The target is a density of 5.572 g/cm³ for TiN (rock salt), within 0.010 g/cm³, and the setting to find is the biaxial strain in the (001) plane. The runs used LDA in SIESTA 5.4.2. We can only run the calculations at -0.75, 0, +0.75 and +1.5 %.

At 0 %, the first run gives 5.616 g/cm³. The value so far is too high. Since stretching a crystal usually lowers its density, the next run was +1.5 %, which gave 5.482 g/cm³.

A linear estimate through the last two runs gives about +0.49 %. +0.75 % is the nearest setting there, with 5.548 g/cm³. The search ends without a setting inside the tolerance. 0 % and +0.75 % are neighbours, and 5.572 g/cm³ falls between their results, yet both miss it. +0.75 % comes closest with 5.548 g/cm³. Interpolating linearly between the two gives about +0.49 % for 5.572 g/cm³.